**Screening of crystals that contain sulfur for a chosen density**

Among 11 crystals that contain sulfur, we search for one with a density of 5.94 g/cm³ within 0.20 g/cm³. Candidates are computed one by one using MACE-MPA-0+D3(BJ) in MACE. Known values of mean atomic mass for all candidates are given in the following table.

```
candidate,mean atomic mass (u)
Na2Bi2SO3 (Imm2),68.0
Ge2SnS4O2 (P1),47.1
Sb3AsTe5S (R3m),111.0
BiAsTe2S (R3m),114.2
Mg2Pb3SeS4 (R3m),87.7
Mo2SeS3 (Pmm2),61.2
Na4TiZn2SnSe6S2 (Cm),58.0
TiZnAs2S8 (C2),43.3
W2Se3S (Cm),106.1
WSeS (P-6m2),98.3
Hf2SO (P-6m2),101.3
```

The choice of candidates relies on a trend from earlier results for crystals that contain sulfur: a higher mean atomic mass mostly goes with a higher density. We begin with Hf2SO, obtaining 12.08 g/cm³. A lower mean atomic mass is needed, and TiZnAs2S8 (43.3 u) is calculated next, returning 3.30 g/cm³. Linear estimation from the latest pair suggests a mean atomic mass near 60.7 u, so Mo2SeS3 (61.2 u) is next, yielding 5.55 g/cm³. Following a straight line through the last two results points to a mean atomic mass of roughly 64.3 u. The nearest candidate, Na2Bi2SO3 with 68.0 u, gives 5.85 g/cm³. Since this agrees with the target of 5.94 g/cm³, the search ends with this crystal.